### Searching crystals of space group C2/m for a target volume per atom

Among 10 crystals of space group C2/m, we want one whose volume per atom is 13.1 Å³, within 0.7 Å³. The volume per atom is calculated for each candidate in turn, with PBEsol in VASP.

We already have the mean atomic mass for all candidates, as shown in the table.

| candidate | mean atomic mass (u) |
|---|---|
| Sn7TeSe6 | 102.3 |
| LiCuO2 | 25.6 |
| Al4Cu3 | 42.7 |
| InSb | 118.3 |
| Sr4IrRuO8 | 55.1 |
| Ba2CuAg3O4 | 72.6 |
| Ca2TiMn2O8 | 28.1 |
| TaPO5 | 41.7 |
| Li5ReO6 | 26.4 |
| Zr3Hf2N5 | 70.1 |

The choice is guided by earlier results for crystals of space group C2/m, where a higher mean atomic mass usually came with a larger volume per atom.

Our first run is on InSb, which gives 26.2 Å³. Too high. Next is Al4Cu3, whose mean atomic mass is lower at 42.7 u, and it gives 14.7 Å³. The straight line through the two most recent results hits the target at about 32.2 u in mean atomic mass. Nearest remaining is Ca2TiMn2O8, at 28.1 u, giving 11.7 Å³. A straight line through the last two results puts the target at a mean atomic mass of about 34.9 u. Of the crystals left, TaPO5 comes nearest, at 41.7 u, and it gives 12.8 Å³. So this is the one, and the search ends here.